**Finding the right change in volume per atom among point defects in crystals that contain sulfur**

To find which of 12 point defects in crystals that contain sulfur has a change in volume per atom of -2.141 % within 0.100 %, we run SevenNet-l3i5+D3(BJ) calculations in SevenNet, one candidate at a time.

Earlier calculations give the distance to the site's neighbours of each candidate, as listed below.

\begin{tabular}{lrrr}
\hline
candidate & crystal structure & defect & mean distance to neighbours (Å) \\
\hline
WMoTeS3 & P3m1 & Re-doped, cell of 24 atoms & 2.5302 \\
Ga3InS4 & P3m1 & Br-doped, cell of 32 atoms & 2.7639 \\
WSeS & P3m1 & 8.33\% As & 2.5201 \\
MoS2 & P6\_3/mmc & P-doped, +0.75\% biaxial strain in the (0001) plane, cell of 24 atoms & 2.4127 \\
Sb4AsPS4 & Cm & Se-doped, cell of 30 atoms & 2.7608 \\
Mo4Te4Se3S & P3m1 & Sb-doped, cell of 36 atoms & 2.7378 \\
Mo2Se3S & P3m1 & Sb-doped, cell of 24 atoms & 2.6987 \\
GaCo3SnS2 & R-3m & Pb-doped, cell of 28 atoms & 2.8172 \\
W4SeS7 & Pm & 7.14\% P & 2.4095 \\
CdS & wurtzite & 12.5\% Ti & 2.3801 \\
HgS & P3\_221 & In-doped, cell of 24 atoms & 2.4908 \\
Sb2Te2S & R3m & Se-doped, cell of 35 atoms & 2.8513 \\
\hline
\end{tabular}

The choice is guided by earlier results for point defects in crystals that contain sulfur: those whose distance to the site's neighbours is larger mostly have a change in volume per atom that is larger.

1. The search opens with WSeS with 8.33% As, and its change in volume per atom is -0.147 %.
2. With the result above the target, we try CdS with 12.5% Ti, whose distance to the site's neighbours of 2.3801 Å is smaller. Its result is -2.101 %.

So this crystal is the one sought, found in two runs.